Task for InCu7O4 (P2/m): tune the strain along [001] under uniaxial stress until the band gap hits 0.269 eV, within 0.005 eV. All runs use PBE in VASP. We can run the calculations only at -3, -1.5, 0, +1.5 and +3 %.

At 0 % the calculation returns 0.243 eV.
Too low so far, and the direction is unclear from a single run. We add a run at -1.5 %: 0.272 eV.
This is within the tolerance, so the search stops here.